Minimum direct gap as a selection criterion for crystals that contain tin

This section describes a search among 12 crystals that contain tin for a minimum direct gap of 0.762 eV, with a tolerance of 0.050 eV. Calculations are performed with r2SCAN+D3(BJ) in GPAW 26.7.0, one candidate at a time. For each candidate, the formation energy obtained in earlier calculations is shown below.

| candidate | structure | formation energy (eV/atom) |
|---|---|---|
| TiSn2Se3S3 | R3 | -0.76 |
| Zr2PtSnS8 | C2/m | -1.14 |
| HfSn3S8 | C2/m | -0.90 |
| SrSnBr4 | P4/nmm | -1.69 |
| ZrHfSn2S8 | Pm | -1.22 |
| GeSnBi4Te8 | Cm | -0.22 |
| SnPbAs2 | R3m | -0.01 |
| WSnS4 | P-6m2 | -0.54 |
| ZnSnO2 | P2_1/m | -1.35 |
| PtSn2S6 | C2/m | -0.59 |
| TiSn2Se5S | P3m1 | -0.73 |
| CdSnS2 | R3m | -0.47 |

In earlier results for crystals that contain tin, the minimum direct gap is mostly smaller when the formation energy is higher. The selection of candidates is based on this.

The calculation of TiSn2Se5S is carried out first and gives 0.456 eV.

This result is below the target, so a crystal with a lower formation energy is taken next: HfSn3S8, whose formation energy is -0.90 eV/atom. It gives 1.434 eV.

From the last two results, a linear estimate points to a formation energy of roughly -0.78 eV/atom. Among those left, TiSn2Se3S3 is closest with -0.76 eV/atom. It returns 0.770 eV.

This is within the tolerance around the target of 0.762 eV, so this crystal is the one sought. The search is ended after three runs.